Setting the mean nearest-neighbour distance of BaSrHf2O6 (Cmmm) by way of the strain along [100] under uniaxial stress

The aim is to find the strain along [100] under uniaxial stress at which BaSrHf2O6 (Cmmm) has a mean nearest-neighbour distance of 2.2159 Å, to within 0.0010 Å. The runs use PBEsol in Quantum ESPRESSO. The available settings are -1.5, -0.75, 0, +0.75 and +1.5 %, and no others.

The first run, at 0 %, gives 2.2071 Å. The value so far is too low. Since stretching a crystal usually moves its atoms apart, the next setting to try is +1.5 %. It gives 2.2161 Å. Good enough. The search is finished. If exactly 2.2159 Å is wanted, interpolation between runs points to about +1.467 %.